To find the biaxial strain in the (001) plane that gives WSi2 (I4/mmm) a strain normal to the plane of -0.168 % (within 0.040 %), we ran a series of PBEsol calculations in VASP. Only the settings -1, -0.5, +0.5 and +1 % can be used here, so any value in between has to be judged from these runs.

The first run, at -0.5 %, gives 0.184 %. The current value is too high, and a crystal that is stretched in a plane usually gets thinner across it. This points to +1 % as the next setting. The run gives -0.335 %. Drawing a straight line through the last two results, the target falls at about +0.52 %. The nearest setting we can use is +0.5 %. It gives -0.170 %. That meets the target within the tolerance, which ends the search after three runs.